### Picking one of the films with (100) faces by its ionisation energy

Among 13 films with (100) faces, we looked for one with an ionisation energy of 7.168 eV, within 0.100 eV. The ionisation energy was calculated with PBE0@PBE in GPAW 26.7.0, candidate by candidate. The geometries came from an earlier relaxation with PBEsol.

Earlier calculations gave the band gap of each candidate. The table lists them.

```
candidate       crystal structure    film  band gap (eV)
LaTaSi2O8(100)              I-4m2   3.4 Å           4.54
SiGeN2O(100)                 P2_1   4.8 Å           4.86
Zn3SeS2(100)                 Imm2   7.7 Å           4.20
GaAl3N4(100)               Pmn2_1   6.3 Å           4.53
Pb5Te2Se3(100)               C2/m   6.4 Å           2.04
KLiZnS2(100)                I-4m2   5.9 Å           3.06
Ga3SbAs2(100)                Imm2   4.1 Å           2.71
GaPO4(100)                    I-4   4.9 Å           5.69
In2TeS(100)                Pmn2_1   8.4 Å           2.08
MgGeN2(100)                Pna2_1  13.7 Å           3.42
GaAlN2(100)                 P-4m2   4.7 Å           3.34
Cd4HgTe5(100)                 I-4   5.1 Å           3.06
TeSe5(100)                     C2  10.5 Å           1.96
```

The choice followed earlier results for films with (100) faces. In these, the ionisation energy was mostly higher where the band gap was larger. The first candidate was Cd4HgTe5(100). Its ionisation energy came out as 6.189 eV. That was too low. So a crystal with a larger band gap came next: MgGeN2(100), with 3.42 eV. It gave 6.147 eV. Against the rule of thumb, MgGeN2(100) took us further from the target. Clearly band gap was not the only factor. The search continued. Since the value lies below the target, we choose a larger band gap and calculate Zn3SeS2(100) (4.20 eV), which gives 7.103 eV. This crystal met the target of 7.168 eV. The search ended.